We searched for the biaxial strain in the (010) plane that gave PdPtSi2 (Pmc2_1) a volume per atom of 15.426 Å³, within 0.020 Å³. The calculations used SevenNet-0 in SevenNet. We could run the calculations at 0, +1.2, +2.4 and +3.6 % and at no other settings.

At 0 %, the first run gave 15.285 Å³.

Stretching a crystal usually gives it more volume. The value so far was too low, so this fixed the side to search. We ran +1.2 % and obtained 15.426 Å³.

That met the tolerance. The search was over after two runs.